Target: a volume per atom of 12.1 Å³ for NaF (rock salt), within 0.3 Å³. The setting varied is share of Na replaced by K, and each run is carried out with PET-MAD-S 1.6 in UPET 0.3.1. Runs are possible at 0, 25, 50, 75 and 100 % and at no other setting.

At 25 %, the initial run yields 14.4 Å³. The result exceeds the target. To establish the direction, a further run is made at 50 %, returning 16.2 Å³. Since the result moved away from the target, 0 %, on the opposite side, is tried next and gives 12.1 Å³. The result is close enough to 12.1 Å³, and the search stops here after three runs.